For NiS (rock salt), the biaxial strain in the (001) plane is sought at which the volume per atom comes to 12.782 Å³, with a tolerance of 0.020 Å³. The runs are PBEsol calculations performed in VASP. Within the present scheme, calculations are possible exclusively at -1, -0.5, 0, +0.5 and +1 %.

The first run, at 0 %, gives 12.605 Å³. The current value is too low. It is known that stretching a crystal usually gives it more volume. The search therefore moves to +1 %, which yields 12.789 Å³. With 12.789 Å³ at +1 %, the target of 12.782 Å³ is met, after two runs.